Using VASP 6.6.1 with PBEsol, we looked for the share of N replaced by As at which BN (zinc blende) attains an entropy at 298 K of 9.1 J/(K·mol of atoms), accepting results within 0.7 J/(K·mol of atoms). Runs are available at 0, 25, 50, 75 and 100 % and at no other settings.

Our first calculation was done at 75 %. It yields 13.4 J/(K·mol of atoms). The result is above the target, but from one run the direction to take is unclear. A run at 100 % gives 15.8 J/(K·mol of atoms).

The linear estimate based on the last two runs is about 30 %. Running at 25 %, the nearest setting on offer, gives 7.5 J/(K·mol of atoms). A straight line through the last two runs reaches the target at about 39 %. The nearest available setting is 50 %, which gives 10.9 J/(K·mol of atoms). We could not find a setting within the tolerance of the target. The neighbouring settings 25 % and 50 % give results on either side of 9.1 J/(K·mol of atoms), and 25 % is the closer one at 7.5 J/(K·mol of atoms). A linear estimate between them reaches the target near 37 %.

For reference, every run discussed so far is collected below in the order it was made.

```json
[
  {"share replaced (%)": 75, "entropy at 298 K (J/(K·mol of atoms))": 13.4},
  {"share replaced (%)": 100, "entropy at 298 K (J/(K·mol of atoms))": 15.8},
  {"share replaced (%)": 25, "entropy at 298 K (J/(K·mol of atoms))": 7.5},
  {"share replaced (%)": 50, "entropy at 298 K (J/(K·mol of atoms))": 10.9}
]
```